### A search of films that contain mercury for a prescribed ionisation energy

The aim is to identify, among 11 films that contain mercury, a crystal with an ionisation energy within 0.03 eV of 5.88 eV. The ionisation energy is obtained with PBE in the unnamed plane-wave code for a single candidate at a time. For each of the candidates, the band gap is already known from previous calculations and is shown below.

```
candidate            crystal structure                   film  band gap (eV)
HgZnTe2(11-20)                     R3m                  9.1 Å            1.0
Zn2Cd2Hg2Te3S3(010)                  –  9 Å, S at the surface            0.6
Cd2Hg2SeS3(11-20)                 P3m1                  6.4 Å            1.6
MgHgTeSe(11-20)                    R3m                 11.2 Å            1.1
Cd2Hg2Te3Se(11-20)                 R3m                  9.3 Å            0.9
ZnHgO2(11-20)                     P3m1                  6.8 Å            1.2
Mg3HgSeS3(11-20)                  P3m1                 10.3 Å            1.8
CdHgSeS(11-20)                    P3m1                  8.6 Å            1.2
Zn2Hg2TeSe2S(11-20)                R3m                  6.4 Å            1.1
Hg5Te2S3(11-20)                    R3m                  8.8 Å            0.9
Mg2Hg2SeS3(11-20)                  R3m                  8.4 Å            1.6
```

Within films that contain mercury, earlier calculations show that a higher ionisation energy mostly accompanies a larger band gap. Candidates are chosen with this in mind.

The first calculation concerns MgHgTeSe(11-20), and the result is 5.31 eV. The value lies below the target. The search therefore turns to Cd2Hg2SeS3(11-20), whose band gap of 1.6 eV is larger, and obtains 5.90 eV. This crystal is the one sought, and the search concludes after two runs.